Films that contain phosphorus: search by minimum direct gap

This search goes through 8 films that contain phosphorus until one reaches a minimum direct gap of 1.58 eV within 0.04 eV. Calculations use PBEsol in VASP 6.6.1, one candidate at a time.

Previous calculations provide the mean nearest-neighbour distance of every candidate, as listed below.

```
candidate         crystal structure    film  mean nearest-neighbour distance (Å)
Ga2AsP(11-20)                  P3m1   3.9 Å                               2.3152
B3P2N(100)                     Imm2   9.0 Å                               1.6627
Ga2In3P5(100)                 I-4m2   4.0 Å                               2.3884
Ga3AsP2(100)                 Cmc2_1  17.5 Å                               2.3511
GaInSbP(11-20)                  R3m   8.5 Å                               2.4606
In3As2P(010)                   Imm2   6.4 Å                               2.5854
AlGa2SbP2(11-20)               P3m1   6.0 Å                               2.3937
In5Sb3AsP(11-20)                R3m   6.7 Å                               2.6819
```

Previous results for films that contain phosphorus show mean nearest-neighbour distance and minimum direct gap moving in opposite directions in most cases, with a larger mean nearest-neighbour distance usually paired with a smaller minimum direct gap. This guides the selection.

We start with GaInSbP(11-20). Its minimum direct gap comes out as 1.06 eV. Too low. The next candidate, Ga2AsP(11-20), has a smaller mean nearest-neighbour distance of 2.3152 Å and gives 1.82 eV. A straight line through the two latest results suggests a mean nearest-neighbour distance of about 2.3611 Å. The next run is for Ga3AsP2(100), at 2.3511 Å, and gives 1.38 eV. The search was aimed at 1.58 eV and is now closed without a result. Going by the results and the rule used to pick candidates, the mean nearest-neighbour distance should lie between 2.3152 Å and 2.3511 Å. No untried candidate sits in that interval. The best approach came from Ga3AsP2(100), with 1.38 eV.